Goal of this search: a density of 6.100 g/cm³ for Ba2ZrTiO6 (P4/mmm), with a tolerance of 0.005 g/cm³. The setting varied is strain along [110] under uniaxial stress. Calculations use r2SCAN in VASP 6.6.1. The choice of settings is fixed. Calculations can be done at -1.6, -0.8, 0, +0.8 and +1.6 %, and at no other values.

The search begins at -1.6 %, with a result of 6.154 g/cm³. Our value is too high. Because stretching a crystal usually lowers its density, the search moves toward -0.8 %. That run gives 6.129 g/cm³. The linear estimate from the last two runs is +0.13 %. Nearest to that is 0 %, which gives 6.103 g/cm³. The result matches 6.100 g/cm³ within the tolerance. We stop here.